# Finding the biaxial strain in the (10-10) plane that sets the static permittivity of LiBr (NiAs type)

The target is a static permittivity of 13.1 for LiBr (NiAs type), with a tolerance of 0.1. The biaxial strain in the (10-10) plane is varied, and each setting is calculated with PBE in VASP. Only the values -3, -2, -1 and 0 % can be sampled in the calculations.

The search begins at 0 %, which gives 14.2. Run one used the outermost setting, and the value came out too high. The remaining settings are all on one side. The search moved to −1 %. This run gave 13.1. This result lies close enough to the target of 13.1. The search stops after two runs.